The aim of this part of the work was to locate the thickness of a film with (11-20) faces for which the minimum direct gap of CsKPtBr3Cl3 (R3m) equals 1.496 eV within a tolerance of 0.002 eV. The calculations were carried out with PBEsol in SIESTA 5.4.2. Prior to these calculations, the crystal structures were relaxed with PBE. Since runs are possible only at 3.7, 7.5, 11.2 and 15 Å, the answer is restricted to these values.

At 11.2 Å, the initial run gives 1.500 eV. As this exceeds the target and the direction of the dependence was not yet known, we made a second run at 15 Å and obtained 1.496 eV. The result is thus within the tolerance, and the search concluded after two runs in total.